Among crystals of space group R-3m that contain chlorine, a crystal with a given band gap

Here 9 crystals of space group R-3m that contain chlorine are searched for a band gap of 0.93 eV, within 0.20 eV, with one candidate at a time calculated by PBEsol in FLEUR. The following table gives the known mean atomic mass of each candidate.

```
candidate  mean atomic mass (u)
NaAgCl2                    50.4
Bi2SbCl                   143.8
Sr2PCl                     60.4
AgAuCl2                    93.9
Na5BrCl4                   33.7
Ga2PCl                     51.5
Ba2PCl                     85.3
NaLiCl2                    25.2
In2PCl                     74.0
```

Since earlier results for crystals of space group R-3m that contain chlorine show a higher mean atomic mass mostly going with a smaller band gap, the candidates are chosen accordingly.

For NaLiCl2, the first candidate, the result is 5.47 eV. Too high a result calls for a higher mean atomic mass, and AgAuCl2, with 93.9 u, gives 0.00 eV. By a linear estimate from the last two results, the target corresponds to a mean atomic mass of about 82.2 u. The closest remaining candidate, Ba2PCl at 85.3 u, gives 1.04 eV. The crystal thus meets the target within the tolerance, and the search ended.